## Which of the crystals that contain barium reaches the wanted formation energy

This section follows a search through 11 crystals that contain barium for a formation energy of -1.9940 eV/atom, with a tolerance of 0.0900 eV/atom, where each candidate was calculated in turn with MACE-MPA-0 in MACE. For each candidate, the mean nearest-neighbour distance is already known from previous calculations and is shown below.

```
candidate      structure  mean nearest-neighbour distance (Å)
BaGaBO4             Pnma                               1.6961
BaSrTi2O6             Cm                               2.0501
Ba3CaRu2Se9        P-3m1                               2.7298
Ba4Zr2HfTiO12       I4mm                               2.2180
BaY2HfO6             R32                               2.1352
Ba3ZnP2Te         P4/mmm                               2.8665
BaCaZr2O6          Fm-3m                               2.2789
Ba2Sn2SO5           Pmmm                               2.2815
BaAlGaTe4           I222                               2.8030
BaPbSO6            F-43m                               1.9145
Ba2CaOsO6          Fm-3m                               2.1894
```

For crystals that contain barium, previous results indicate that the formation energy is mostly higher when the mean nearest-neighbour distance is larger, and the search made use of this.

BaAlGaTe4 is taken first, and its formation energy comes to -0.8690 eV/atom. The value is too high, which points to a crystal with a smaller mean nearest-neighbour distance, and Ba2Sn2SO5, whose mean nearest-neighbour distance is 2.2815 Å, yields -1.9498 eV/atom. The value is close enough to -1.9940 eV/atom to identify this crystal as the one sought, after two runs.